The task is to pick out, from 10 crystals of space group Pnma, a crystal whose minimum direct gap is 0.76 eV within 0.10 eV. Each candidate is calculated in turn with rev-vdW-DF2, using CP2K. From earlier calculations, the mean nearest-neighbour distance of each candidate is already known. Here they are:

```
candidate	mean nearest-neighbour distance (Å)
GeTe	2.91
Sb2Se3	2.73
MoO3	1.78
Ga2Se3	2.44
PbH3F	1.88
Ba2CdS3	2.78
GeS	2.49
SrZrO3	2.20
Sc2Se3	2.75
SbSI	2.74
```

For crystals of space group Pnma, earlier results suggest that the mean nearest-neighbour distance and the minimum direct gap mostly move in opposite directions: a larger mean nearest-neighbour distance tends to mean a smaller minimum direct gap. I chose the candidates with this in mind. The first candidate was Ga2Se3, with a minimum direct gap of 0.89 eV. The value is too high, so the next choice was GeS, whose mean nearest-neighbour distance is larger at 2.49 Å. It came out at 1.31 eV. Against the rule of thumb, GeS took the result further from the target. So the mean nearest-neighbour distance is only part of the picture, and the search continues. Since the result is above the target, I moved to a larger mean nearest-neighbour distance and took Sb2Se3 (2.73 Å), which gave 0.76 eV. That matches the target of 0.76 eV within the tolerance, so this is the crystal I was looking for. It took three runs to find it.